The question here: at what biaxial strain in the (001) plane does the density of SnO2 (rutile) reach 6.97 g/cm³, within 0.01 g/cm³? We answer it with rigid-ion Morse calculations in LAMMPS. Only the settings 0, +1, +2 and +3 % can actually be computed here.

At +3 %, the first result is 6.68 g/cm³. So far the result is too low. We know that stretching a crystal usually lowers its density. That points us to +2 %, and this run gives 6.78 g/cm³. Drawing a straight line through the last two results, we expect the target at about +0.1 %. At 0 %, the nearest setting we can use, the result is 6.97 g/cm³. This is within the tolerance, and no further runs are needed.